# The mean nearest-neighbour distance of Ga5InN6 (R3) as a function of the share of Ga replaced by Al

Using UPET with PET-MAD-S 1.6+D3(BJ), we search for the share of Ga replaced by Al at which the mean nearest-neighbour distance of Ga5InN6 (R3) comes to 1.9051 Å within 0.0009 Å. The calculations are limited to a fixed set of settings, namely 0, 40, 60, 80 and 100 %.

At 80 %, the starting point, the result is 1.9070 Å. The result lies above the target. To learn which way to go, we add a run at 60 %, which gives 1.9120 Å. We went the wrong way, so the next run goes to 100 % instead. It gives 1.9047 Å. Since this lies within the tolerance, no further runs are needed. If we interpolate between the runs, the point where the result equals 1.9051 Å lies near 96.5 %.